Locating the biaxial strain in the (001) plane at which PtSb2 (Pa-3) attains a given mean nearest-neighbour distance

Using SevenNet with SevenNet-0, we determine the biaxial strain in the (001) plane at which the mean nearest-neighbour distance of PtSb2 (Pa-3) comes to 2.703 Å, allowing a tolerance of 0.001 Å. Runs are limited to -2.25, -1.5, -0.75 and 0 %, and no intermediate settings are available.

A first calculation is made at 0 % and gives 2.720 Å.

So far the value is too high. It is known that stretching a crystal usually moves its atoms apart. The search therefore moves to -0.75 %, which gives 2.712 Å.

A linear estimate from the last two results places the target near -1.59 %. We therefore run at -1.5 %, the closest available setting, and obtain 2.705 Å.

The direction was correct, but the step was not large enough, so a run at -2.25 % follows. It yields 2.698 Å.

None of the available settings gives a result within the tolerance of the target value. The target, 2.703 Å, lies between the results for -2.25 % and -1.5 %, which are adjacent settings. The closest result is 2.705 Å, for -1.5 %, and a straight line between the two results meets the target at about -1.71 %.